## Adjusting share of Sr replaced by Ca to reach a target mean nearest-neighbour distance in Sr (fcc)

A series of MACE-MPA-0 calculations in MACE was undertaken to establish the share of Sr replaced by Ca at which the mean nearest-neighbour distance of Sr (fcc) lies within 0.0200 Å of 3.9316 Å. The runs are restricted to 0, 12.5, 62.5, 75 and 100 %, and no other settings are available.

The initial run was made at 12.5 % and produced 4.2272 Å. This value is too high, and a single run does not show in which direction to proceed. A second run was therefore made at 62.5 %, giving 4.0459 Å. A linear estimate from the last two results places the target at about 94 %. The run was made at 100 %, the closest setting available, and yielded 3.9209 Å. The target of 3.9316 Å is thus reached at 100 %, where the value is 3.9209 Å.